The aim is to find the biaxial strain in the (001) plane at which GaP (zinc blende) has a density of 4.062 g/cm³, to within 0.010 g/cm³. Each trial setting is calculated with PET-OMAD-S using UPET 0.3.1. Runs are available at -2.4, -1.2, 0, +1.2 and +2.4 % and at no other settings.

Starting at 0 %, we get a result of 4.159 g/cm³. The value obtained so far is too high. Since stretching a crystal usually lowers its density, the next run uses +2.4 %, which gives 4.064 g/cm³. The result is close enough to the target of 4.062 g/cm³, and no further runs are needed.